This search goes through 11 crystals that contain lithium for a minimum direct gap of 2.459 eV, within 0.200 eV. G0W0@PBEsol calculations in VASP 6.6.1 treat one candidate at a time. Atomic positions and cells were first relaxed with PBE.

For every candidate the mean atomic mass is known in advance:

| candidate | mean atomic mass (u) |
|---|---|
| KLiO (half-Heusler) | 21 |
| Li3P (P6_3/mmc) | 13 |
| Na3Li3As2 (P3m1) | 30 |
| Li3As (P6_3/mmc) | 24 |
| Li3Bi (P6_3/mmc) | 57 |
| Li2TaNbO6 (P4mm) | 38 |
| LiAlO2 (P3m1) | 16 |
| LiH (rock salt) | 4 |
| Li3Sb (P6_3/mmc) | 36 |
| NaLi7O4 (P-43m) | 11 |
| LiCl (rock salt) | 21 |

Earlier results for crystals that contain lithium suggest that a higher mean atomic mass usually comes with a smaller minimum direct gap. The search uses this.

1. The search starts with KLiO, which gives 4.057 eV.
2. That is too high, so the next candidate has a higher mean atomic mass: Na3Li3As2, at 30 u. It gives 1.223 eV.
3. The last two results, joined by a straight line, reach the target at a mean atomic mass of about 26 u. Of those left, Li3As (24 u) is closest. It gives 2.561 eV.

This crystal meets the target of 2.459 eV, and the search ends after three runs.